# Tuning the uniaxial stress of MoTe2 (P6_3/mmc) by strain along [11-20] under uniaxial stress

Goal: a uniaxial stress of 2.2 GPa for MoTe2 (P6_3/mmc), within 0.2 GPa, set by strain along [11-20] under uniaxial stress. All runs are r2SCAN+rVV10 calculations in VASP 6.6.1. The answer must come from runs at -2, -1, +1 and +2 %, since these are the only settings that can be computed.

Starting at −2 % gives −2.6 GPa. The current value is too low, and more stretching needs more tensile stress. The search therefore moves to −1 %. The result there is −1.2 GPa. From a straight line through the last two points, the target lies near +1.4 %. At +1 %, the nearest setting, the result is 1.1 GPa. A straight-line estimate gives about +2.0 %. The nearest setting, +2 %, yields 2.2 GPa. This is close enough to 2.2 GPa. The search is complete.